**The mean nearest-neighbour distance of Se (C2/m) as a function of pressure**

For Se (C2/m) I wanted the pressure at which the mean nearest-neighbour distance reaches 2.632 Å, within 0.001 Å. I searched for it with r2SCAN calculations in VASP 6.6.1. The settings are limited to 0, 1.5, 3, 4.5 and 6 GPa, so any run has to use one of them.

My first run was at 0 GPa. It gave 2.641 Å.

The value so far is too high. Since pressure usually brings the atoms closer together, I moved to 1.5 GPa, which gave 2.636 Å.

A linear estimate from the last two runs points to about 2.7 GPa. I used 3 GPa, the closest available setting, and it gave 2.632 Å.

Since this lies within the tolerance, no further runs were needed. The search took three runs in total.